The target was a band gap of 0.99 eV, within 0.08 eV, among 11 sheets that contain gallium. Each candidate was calculated separately with LDA in GPAW.

Before the search, the mean nearest-neighbour distance of each candidate was known from earlier calculations. The values were these.

```
candidate                      form  mean nearest-neighbour distance (Å)
AlGa2In3Se3S3          single layer                               2.4581
GaInSe2        parallel, Se over In                               2.5295
Ga4TeSe2S              single layer                               2.4162
GaSbTe2Se              single layer                               2.7662
Ga8Te3SeS4             single layer                               2.4266
Ga2TeSe                single layer                               2.4757
Ga8TeSe3S4             single layer                               2.3965
GaSbTe2S               single layer                               2.7162
Ga2GeSe4               single layer                               2.5312
GaSnBiSe4              single layer                               2.7499
Ga2GeTe4               single layer                               2.7360
```

Earlier results for sheets that contain gallium had shown that those with a larger mean nearest-neighbour distance mostly had a smaller band gap. This guided the choice of candidates.

1. Calculation began with GaSnBiSe4, whose band gap came out at 0.28 eV.
2. This was too low, so a crystal with a smaller mean nearest-neighbour distance came next: Ga2GeSe4, with 2.5312 Å. It gave 0.00 eV.
3. Contrary to the rule of thumb, Ga2GeSe4 gave a result further from the target. The mean nearest-neighbour distance evidently did not decide everything, and the search continued. A result that low called for a smaller mean nearest-neighbour distance. The next candidate, Ga8TeSe3S4, with a mean nearest-neighbour distance of 2.3965 Å, gave 1.91 eV.
4. Following a straight line through the two latest results, the target lay at a mean nearest-neighbour distance of about 2.4614 Å. AlGa2In3Se3S3, at 2.4581 Å, was the nearest of those left and gave 2.10 eV.
5. AlGa2In3Se3S3 did not follow the expected trend. Its result lay further from the target, showing that more than the mean nearest-neighbour distance mattered, and the search continued from there. Since the value was above the target, the search moved to a larger mean nearest-neighbour distance with GaInSe2, at 2.5295 Å, which gave 1.04 eV.

This crystal was the one sought, and no further candidates were examined.